A survey of crystals of three elements for a chosen effective hole mass

To find which of 15 crystals of three elements reaches an effective hole mass of 4.9 mₑ within 0.1 mₑ, the candidates are calculated one after another with VASP at the PBE level. For each of the candidates, the band gap has already been calculated in earlier work, and these values are collected in the table below.

```
candidate         band gap (eV)
TiSiC2 (Pm)                 1.2
AlInS3 (R32)                1.3
Ca4Sb2O (I4/mmm)            0.9
Mg7Te5Se2 (R3m)             1.8
GePN3 (Amm2)                0.7
Rb3GaP2 (C2/c)              1.1
AlBiSe3 (R3c)               1.0
CaCdF4 (P4/mmm)             4.0
BiSbO4 (Cmmm)               0.8
B4P3N (P-43m)               0.6
Mg3Te2Se (P3m1)             1.8
Ca2PbF6 (P-3m1)             4.8
HfTiO4 (P2_1/c)             2.1
KSbS2 (C2/c)                1.6
Be2HgS3 (P6_3mc)            1.1
```

Since earlier results for crystals of three elements show that those with a larger band gap mostly have a larger effective hole mass, the band gap of each candidate offered a guide to where its effective hole mass would lie.

The search starts with Be2HgS3, for which the calculation gives 0.6 mₑ.

As the result falls short of the target, the search turns to a crystal with a larger band gap, namely Ca2PbF6 (4.8 eV), and obtains 5.0 mₑ.

This crystal is therefore the one that was sought, and the search ended there.